Using SevenNet-l3i5 in SevenNet 0.13.0, we look for the share of Al replaced by In that brings the formation energy of Al3GaO6 (R3) to -1.941 eV/atom, allowing a tolerance of 0.060 eV/atom. It should be kept in mind that the calculations were restricted to 0, 33.3, 66.7 and 100 %.

A first calculation at 33.3 % gives a value of -2.298 eV/atom. Being below the target, this result calls for a second run to fix the direction. At 100 %, the value is -1.608 eV/atom.

The last two runs, joined by a straight line, point to roughly 68 %. At 66.7 %, the closest setting available, the value is -1.946 eV/atom. The target is reached at 66.7 %, where the value is -1.946 eV/atom.